Using PBE in GPAW, we calculate the density of 15 crystals that contain gallium one by one until a value of 4.000 g/cm³, within 0.300 g/cm³, is found. The table below gives the mean atomic mass of each candidate, which is known beforehand.

| candidate | mean atomic mass (u) |
|---|---|
| AlGa2N3 (P3m1) | 34.74 |
| GaBAs2 (Pmn2_1) | 57.59 |
| GaAuSe2 (R3m) | 106.16 |
| Al3GaP4 (P-43m) | 34.32 |
| LiGaAsI (R3m) | 69.62 |
| Y2Ga5In (I4/mmm) | 80.16 |
| GaCuSe2 (P3m1) | 72.80 |
| GaGeBiSe4 (I-4m2) | 95.32 |
| Al2Ga5In3As10 (Pm) | 74.81 |
| MnGaNiPt (F-43m) | 94.61 |
| GaIr2Pb (P-6m2) | 165.34 |
| GaInTe2 (I222) | 109.94 |
| Al4Ga8C3 (C2) | 46.78 |
| Ga2CoCu (Pmn2_1) | 65.48 |
| GaCdGeH (P3m1) | 63.94 |

Among crystals that contain gallium, a higher mean atomic mass mostly goes with a higher density, as earlier results show. This tells us which candidates to try first.

We begin with GaIr2Pb, whose density comes out at 14.291 g/cm³.

To bring the value down, the next candidate is Al4Ga8C3, with a lower mean atomic mass, namely 46.78 u. Its result is 3.943 g/cm³.

This value lies within the tolerance of the target, so this crystal is the one we were looking for.